# Crystals of three elements with a given Debye temperature

Which of 14 crystals of three elements has a Debye temperature of 492.40 K, within 20.00 K? The Debye temperature is calculated for one candidate at a time with HSE06 in the unnamed plane-wave code. The volume per atom of each candidate, known from earlier calculations, is listed below.

```
candidate   structure  volume per atom (Å³)
MgSb2O6          C2/m                  12.3
ZrTaC2           R-3m                  11.8
NbAl5Ni2       I4/mmm                  13.8
TiAlAg2        P4/mmm                  16.8
Ti3C2N         I4/mmm                   9.7
VNi4Mo           Pmmm                  11.5
HfV3C4          Pm-3m                   9.7
NbAl5Pt2       I4/mmm                  15.3
YTaO4          Cmc2_1                  13.2
NbRuMo2        P4/mmm                  15.4
ZnCo2Si        P4/mmm                  10.8
SbNO       I2_12_12_1                  20.5
Nb2CuSi2         Immm                  14.5
V2FeMo        Heusler                  12.7
```

Candidates are selected according to a trend among crystals of three elements: earlier results show that a larger volume per atom mostly goes with a lower Debye temperature.

Ti3C2N is taken first and gives 1026.74 K.

To lower the result, TiAlAg2, with a larger volume per atom of 16.8 Å³, is calculated next: 315.96 K.

From the last two results, a linear estimate gives a volume per atom of about 15.0 Å³. The closest candidate left is NbAl5Pt2 (15.3 Å³), which gives 387.09 K.

A straight line through the last two results puts the target at a volume per atom of about 13.1 Å³. Of those left, YTaO4 comes nearest (13.2 Å³) and gives 458.68 K.

The last two results, joined by a straight line, point to a volume per atom near 12.2 Å³. Among those left, MgSb2O6 at 12.3 Å³ is closest, and it gives 435.93 K.

The value for MgSb2O6 runs against the expected trend, and volume per atom alone does not determine the outcome. To raise the result, VNi4Mo, with a smaller volume per atom of 11.5 Å³, is calculated next: 478.42 K.

This crystal meets the criterion, and the search concludes after six runs.